In this exercise, the effective hole mass of 11 crystals that contain bismuth is calculated candidate by candidate with r2SCAN+D3(BJ) in GPAW, until one is found at 0.24 mₑ within 0.06 mₑ.

Earlier work has established the band gap of all candidates. The values are as follows.

```
candidate	structure	band gap (eV)
Bi2Se3	R-3m	0.6
BiSb3Te2Se4	Pm	0.6
BiClO	P4/nmm	3.0
BiSb3Te6	Pm	0.5
AgBiSCl2	Cmcm	1.3
BiSbS3	Cm	1.2
Cd3Bi2S2Cl8	C2/m	3.0
InBi2SbTe6	Pm	0.4
BiSb3Te5Se	Cm	0.3
Bi2S2ICl	Pmn2_1	2.1
Bi3SbTe5S	Cm	0.5
```

Among crystals that contain bismuth, a larger band gap has mostly gone together with a larger effective hole mass in earlier results. We use this tendency to choose among the candidates.

Starting with BiSbS3, we obtain 2.09 mₑ.

As the result is too high, we proceed to BiSb3Te5Se, whose band gap of 0.3 eV is smaller. The calculation gives 0.11 mₑ.

From a linear estimate based on the last two results, the target should lie at a band gap of about 0.4 eV. The nearest candidate left is InBi2SbTe6 (0.4 eV), which gives 0.23 mₑ.

This crystal is therefore the one sought, and the search ends here.